**Finding the thickness of a film with (001) faces at which HfC (rock salt) reaches a target surface energy**

Calculations with PBE in VASP are used to find the thickness of a film with (001) faces at which the surface energy of HfC (rock salt) equals 1.840 J/m² to within 0.006 J/m². Only the settings 4.7, 9.3, 14 and 18.6 Å were available for the runs.

The first run, at 9.3 Å, gives 1.755 J/m². The value is too low. Which way to move is not yet known from one run, so 4.7 Å is tried next and gives 1.841 J/m². This is within the tolerance, so the search ends here.